This part searches for a value of the pressure that brings the maximum zone-centre phonon frequency without LO shift of Al4SbAsP2 (Pmm2) to 428.75 cm⁻¹. Results within 3.00 cm⁻¹ count as a match. The method is PBEsol, and the program is VASP 6.6.1. The set of possible settings is 0, 2, 4 and 8 GPa, and no others can be run.

At 0 GPa, the first run gives 399.16 cm⁻¹. The first result, taken at the outermost setting, was under the target. The search can only move one way from there, so 2 GPa followed, giving 415.29 cm⁻¹.

A straight line through the last two runs reaches the target at about 3.7 GPa. The nearest available setting is 4 GPa. It gives 430.58 cm⁻¹. The result matches 428.75 cm⁻¹ within the tolerance. So the search stops after three runs.